Finding the biaxial strain in the (0001) plane that gives Ti3Ta5C4 (P3m1) a chosen density

The aim is to find the biaxial strain in the (0001) plane that gives Ti3Ta5C4 (P3m1) a density of 11.714 g/cm³, to within 0.020 g/cm³. Runs with PBE in GPAW 26.7.0 settle the question. Runs are available only at the following settings: -3, -2, -1 and 0 %.

Starting at -2 %, the calculation gives 11.536 g/cm³.
At this point the value is too low. We know that stretching a crystal usually lowers its density. Following that, the next choice is -3 %, and the result is 11.704 g/cm³.
This result is close enough to the target of 11.714 g/cm³, and the search stops after two runs.